## Finding the strain along [0001] under uniaxial stress that gives Cd4TeSeS2 (P3m1) the wanted volume per atom

The question is simple to state: what strain along [0001] under uniaxial stress gives Cd4TeSeS2 (P3m1) a volume per atom of 27.590 Å³, to within 0.010 Å³? Calculations with PBEsol in VASP 6.6.1 provide the answer. The settings at which I am able to carry out runs are -3, -2, -1 and 0 %.

My first run is at 0 %. The result is 27.861 Å³.

My result is too high at this point. Since stretching a crystal usually gives it more volume, the next setting should be −1 %. It gives 27.766 Å³.

The linear estimate from the last two runs puts the target at about −2.9 %. The nearest setting I can use is −3 %, and there I get 27.584 Å³.

This is within the tolerance, so the search ends here.